# A target mean nearest-neighbour distance among crystals that contain rubidium

The task is to find, among 9 crystals that contain rubidium, a crystal with a mean nearest-neighbour distance of 3.3460 Å, to within 0.0500 Å, calculating one candidate at a time with PBEsol in the unnamed code.

Each candidate's mean atomic mass is already available, as listed here:

```
candidate             mean atomic mass (u)
RbK2Nb3O9 (P3m1)                        39
Rb4FeAgF8 (C2/m)                        47
RbYbSeS (R3m)                           92
RbKW2O6 (Fm-3m)                         59
Rb4PdPt (R-3m)                         107
Cs3Rb3I2BrCl3 (Cmm2)                    91
Rb2Ag2SiGeO6 (C2)                       49
RbGaSbH (P3m1)                          69
RbLuTe2 (I4/mcm)                       129
```

So, going by earlier results for crystals that contain rubidium, a higher mean atomic mass mostly means a larger mean nearest-neighbour distance, and that is how the candidate is chosen.

The first calculation is for Rb4FeAgF8, and the result is 2.2669 Å. Since that is too low, Rb4PdPt, with a higher mean atomic mass of 107 u, is next. Result: 3.3693 Å. That matches the target of 3.3460 Å, so this is the crystal the search was after.